Objective: one of 13 crystals of space group Fmm2 with a volume per atom of 14.95 Å³, to within 0.50 Å³. Method: LDA in CP2K, one candidate per run. Prior values of mean atomic mass for every candidate are given in the table below.

<table>
<tr><th>candidate</th><th>mean atomic mass (u)</th></tr>
<tr><td>Al3GaAs2P2</td><td>45.3</td></tr>
<tr><td>AlCu2Sn3</td><td>85.0</td></tr>
<tr><td>AlGa3As2P2</td><td>56.0</td></tr>
<tr><td>BP</td><td>20.9</td></tr>
<tr><td>Si3CO8</td><td>18.7</td></tr>
<tr><td>BAs</td><td>42.9</td></tr>
<tr><td>Zn2AlAgS2O2</td><td>45.2</td></tr>
<tr><td>BSb</td><td>66.3</td></tr>
<tr><td>Al4P2TeSe</td><td>47.1</td></tr>
<tr><td>AlGaIn2As2P2</td><td>67.3</td></tr>
<tr><td>BN</td><td>12.4</td></tr>
<tr><td>Al3BAs2P2</td><td>37.9</td></tr>
<tr><td>B8PN7</td><td>13.5</td></tr>
</table>

Previous results for crystals of space group Fmm2 establish a tendency for the volume per atom to be larger where the mean atomic mass is higher. The search makes use of this.

Starting with AlCu2Sn3, the volume per atom is 18.36 Å³.

This is above the target, so the next candidate has a lower mean atomic mass: AlGaIn2As2P2, with a mean atomic mass of 67.3 u. It gives 23.49 Å³.

The result for AlGaIn2As2P2 moved away from the target, contrary to the rule of thumb, indicating that mean atomic mass is not the only factor. Since the result is too high, the next candidate has a lower mean atomic mass. BP, with 20.9 u, gives 15.89 Å³.

A straight line through the last two results places the target at a mean atomic mass of about 15.2 u. The closest remaining candidate is B8PN7 (13.5 u), which gives 9.56 Å³.

Assuming a straight line through the last two results, the target lies at a mean atomic mass of about 19.8 u. Si3CO8 (18.7 u) is closest and yields 15.21 Å³.

This is the crystal that was sought, and the search ends.